Which of these 9 crystals of space group Pc has a mean nearest-neighbour distance of 2.013 Å, to within 0.020 Å? We find out by calculating candidates one after another with PBEsol in VASP.

Here is the known mean atomic mass for every candidate.

```
candidate,mean atomic mass (u)
HfWN2O2,70.39
CaZrAu2S4,81.69
Zn2Cd2Hg2Se3S3,90.82
CoNiRhRu,80.40
ZnAg2SiO4,46.65
HfTiSe4,90.37
AlGaIn4N6,53.34
GaIn2SbAsP,87.84
HfWO4,71.05
```

Earlier work on crystals of space group Pc gives a useful rule of thumb: higher mean atomic mass, mostly larger mean nearest-neighbour distance. That is what steers the next pick. For the first candidate, CaZrAu2S4, the mean nearest-neighbour distance is 2.392 Å. Above target, so on to AlGaIn4N6, where the mean atomic mass is lower (53.34 u). It gives 2.025 Å. That matches the target of 2.013 Å, and the search ends with this crystal.